For a set of 13 crystals of three elements, a candidate with a formation energy of -0.920 eV/atom, within 0.100 eV/atom, was sought. The calculations were performed with VASP and LDA, one candidate at a time. For each candidate, the mean nearest-neighbour distance obtained in earlier calculations is summarized in the table below.

\begin{tabular}{lrr}
\hline
candidate & structure & mean nearest-neighbour distance (Å) \\
\hline
ScInO3 & P6\_3/mmc & 2.0635 \\
MgGeO3 & R-3 & 1.8869 \\
AlAg2Sn & P-6m2 & 2.6825 \\
LaGa3Cu & I-4m2 & 2.6215 \\
NbCo6W & P-6m2 & 2.4323 \\
TaVSe5 & Pmma & 2.4032 \\
Li6ZnCd & R-3m & 2.6976 \\
CoNiSi2 & P4mm & 2.3179 \\
ZnHgS2 & P3m1 & 2.3614 \\
LiMgN & half-Heusler & 2.1258 \\
Ru6GeAs & R-3m & 2.4755 \\
SnSiO3 & Amm2 & 1.8783 \\
CuSbCl4 & P2/m & 2.4627 \\
\hline
\end{tabular}

The choice of the next candidate was based on earlier results for crystals of three elements, according to which a larger mean nearest-neighbour distance is mostly accompanied by a higher formation energy.

The first candidate was MgGeO3, for which a formation energy of -2.566 eV/atom was obtained. This result is too low, so a crystal with a larger mean nearest-neighbour distance was chosen next: ZnHgS2, whose mean nearest-neighbour distance is 2.3614 Å. It gave -0.530 eV/atom. A straight line through the last two results put the target at a mean nearest-neighbour distance of about 2.2705 Å. Of the candidates left, CoNiSi2 came nearest, at 2.3179 Å, and gave -0.575 eV/atom. The value being above the target, the next candidate was LiMgN, which has a smaller mean nearest-neighbour distance (2.1258 Å). It gave -0.918 eV/atom. This crystal is therefore the one that was sought, and the search was ended.